Search among films with (110) faces for a wanted ionisation energy

The search covers 14 films with (110) faces. Sought: an ionisation energy of 4.7 eV within 0.1 eV, calculated with HSE06@PBE in GPAW, one candidate per run. All structures had been relaxed with PBEsol prior to the calculations. Earlier calculations give the following band gap for the candidates.

```
candidate,crystal structure,film,band gap (eV)
SiGe2Sn(110),I-42d,"6.2 Å, H-capped",1.96
Mg3Te2S(110),–,"12 Å, S at the surface",1.27
GaN(110),zinc blende,20.7 Å,2.82
BeTe(110),zinc blende,17.8 Å,2.23
In5Bi2Sb3(110),–,"12 Å, Bi at the surface",0.96
ZnS(110),zinc blende,13.3 Å,3.56
MgSiAs2(110),I-42d,10.5 Å,1.57
GaP(110),zinc blende,11.5 Å,1.78
In2AsP(110),I-42d,8.4 Å,1.65
BaO(110),rock salt,5.9 Å,2.30
BeSe(110),zinc blende,5.4 Å,2.65
MgSiP2(110),I-42d,4.1 Å,2.02
In2Si2O7(110),C2/m,5.2 Å,3.95
Mg2Cd3O5(110),–,"9 Å, Mg at the surface",2.14
```

Among films with (110) faces, those with a larger band gap have mostly had a higher ionisation energy in earlier results. The choice follows this trend.

Run 1: GaN(110). Result 6.6 eV.

A smaller band gap should lower the result. Candidate MgSiAs2(110) (1.57 eV) gives 5.6 eV.

Since the value is above the target, In5Bi2Sb3(110) follows, with its smaller band gap of 0.96 eV. It gives 4.4 eV.

A linear estimate through the last two points gives a band gap of about 1.11 eV. Candidate Mg3Te2S(110) (1.27 eV) is nearest and gives 4.7 eV.

This crystal meets the target within tolerance, found after four runs. End of search.